Which of the crystals with the zinc-blende structure has the wanted band gap

The question was which of 10 crystals with the zinc-blende structure had a band gap of 3.0 eV, within 0.1 eV. I calculated the band gap for one candidate at a time with BLYP in VASP.

Earlier calculations had given the volume per atom for every candidate, listed below.

| candidate | volume per atom (Å³) |
|---|---|
| YSe | 34.20 |
| GaAs | 25.28 |
| BP | 12.12 |
| ZnS | 21.28 |
| MgO | 12.40 |
| AlSb | 31.74 |
| SiGe | 23.24 |
| BeS | 14.93 |
| BN | 6.06 |
| BAs | 14.54 |

Among crystals with the zinc-blende structure, earlier results showed volume per atom and band gap mostly moving in opposite directions: a larger volume per atom usually meant a smaller band gap. This guided the choice.

My first pick was MgO, with a result of 3.7 eV.

Since the value was too high, I went for BeS, with a larger volume per atom of 14.93 Å³. It came out at 3.5 eV.

A straight line through the last two results put the target at a volume per atom of about 21.25 Å³. Of the crystals left, ZnS came nearest (21.28 Å³), and it gave 1.8 eV.

After three runs, I stopped the search with nothing found. The target was 3.0 eV. The results and the search rule put the wanted volume per atom between 14.93 Å³ and 21.28 Å³, and no candidate left untried had a volume per atom there. The nearest we got was BeS, with 3.5 eV.